## Selecting from crystals that contain gold by degree of spin polarisation near the Fermi level

The task: find one of 11 crystals that contain gold whose degree of spin polarisation near the Fermi level is 101 %, within 2 %. We calculate candidates one by one with PBE in CP2K. PBEsol provides the relaxed structures. The calculations here start from them.

The mean atomic mass of every candidate is already known. The table lists it.

```
candidate   structure  mean atomic mass (u)
Mn2Au3Rh3       P-4m2                126.19
Mn2Au3Ir3       P-4m2                159.68
TiAu        CsCl type                122.42
Fe6AuPt        P4/mmm                 90.89
MnInNiAu        F-43m                106.36
Mn2AlAu          Pmmm                 83.46
Mn2AgAuAs2      P-4m2                 94.09
AlNi6Au        P4/mmm                 72.01
Ni2AgAu          Pmm2                105.56
MnAu2          I4/mmm                149.63
Mn2FeAuO6          R3                 45.87
```

The choice follows a trend from earlier results for crystals that contain gold: a higher mean atomic mass mostly comes with a lower degree of spin polarisation near the Fermi level.

1. The search begins with Fe6AuPt, at a degree of spin polarisation near the Fermi level of 68 %.
2. Below the target. Next comes Mn2FeAuO6, with a lower mean atomic mass of 45.87 u. It gives 100 %.

This crystal meets the target. No further calculation is needed.